Finding the biaxial strain in the (110) plane that gives CaO (rock salt) a chosen mean nearest-neighbour distance

The task is to find the biaxial strain in the (110) plane at which the mean nearest-neighbour distance of CaO (rock salt) reaches 2.3321 Å, within 0.0040 Å. We answer this with PBEsol calculations in VASP. Only the settings -3.6, -2.4, -1.2 and 0 % can be used for runs.

A first run at 0 % yields 2.3880 Å.

The current value is too high. Since stretching a crystal usually moves its atoms apart, the next setting has to lie on the side that corrects this, which is −2.4 %. It gives 2.3307 Å.

The result is within the tolerance, which ends the search.

Exactly 2.3321 Å would correspond to about −2.34 %, interpolated between the runs.